We want to find the share of Pt replaced by Pd at which ZnPt (P4/mmm) has a lattice parameter c of 3.523 Å, to within 0.005 Å, using PBE calculations in VASP. Calculations are available only at the following settings: 0, 6.25, 12.5 and 25 %.

A first calculation at 6.25 % yields 3.511 Å. That falls short of the target. To learn which direction helps, we make a second run at 12.5 %, which gives 3.509 Å. The result moved the wrong way, so the next run lies on the other side, at 0 %, and gives 3.538 Å. Between 0 % and 6.25 % the result passes through 3.523 Å, but no available setting lies close enough to it. The best we can offer is 6.25 %, which gives 3.511 Å. If the results change linearly between the two settings, the target would be met at about 3.5 %.